The target is a shear modulus of 150 GPa for MgGeN2 (R-3m), with a tolerance of 1 GPa. The setting varied is strain along [0001] under uniaxial stress, and each point is calculated with PBEsol in Quantum ESPRESSO. The accessible settings are limited to -0.8, 0, +0.8 and +1.6 %.

We start at 0 % and obtain 153 GPa. With the value too high and only one point so far, the next calculation is placed at −0.8 %, which yields 156 GPa.

By a linear estimate, the target lies at about +0.80 %. The next run uses +0.8 %, the nearest available, and gives 150 GPa. This is within the tolerance, so the search ends after three runs.